For 10 crystals that contain nitrogen, HSE06 calculations in VASP determine the formation energy one crystal at a time until one matches -1.0518 eV/atom within 0.0900 eV/atom.

The table below shows the mean nearest-neighbour distance of each candidate, as found in earlier calculations.

| candidate | mean nearest-neighbour distance (Å) |
|---|---|
| Na4P3C4N (Pmm2) | 1.868 |
| AlSiCN (P3m1) | 1.842 |
| ScGaN2 (P4/nmm) | 2.056 |
| ScZn2PN4 (I-4) | 1.808 |
| LuYN2 (P-3m1) | 2.410 |
| LuMgNO (P4/mmm) | 2.233 |
| Sc3Al4GaN8 (Cm) | 1.930 |
| ZnPCN (Fdd2) | 1.531 |
| Zn2P3C2N (Cc) | 1.641 |
| Al7GaP4N4 (P1) | 2.021 |

This trend holds for crystals that contain nitrogen in earlier results: as the mean nearest-neighbour distance gets larger, the formation energy mostly gets lower. It guides which candidate comes next.

The search begins with ScZn2PN4, which gives -0.8373 eV/atom. To bring the value down, the next candidate is Na4P3C4N, with a larger mean nearest-neighbour distance of 1.868 Å. It gives 0.4279 eV/atom. The rule of thumb fails for Na4P3C4N, whose result moves away from the target. Other factors besides the mean nearest-neighbour distance matter. Since the value is too high, we move to a larger mean nearest-neighbour distance and calculate LuMgNO (2.233 Å), which yields -2.2503 eV/atom. A straight line through the last two results puts the target at a mean nearest-neighbour distance of about 2.070 Å. Among the remaining candidates, ScGaN2 comes nearest (2.056 Å), and it gives -1.0941 eV/atom. That matches the target of -1.0518 eV/atom within the tolerance, and the search ends after four runs.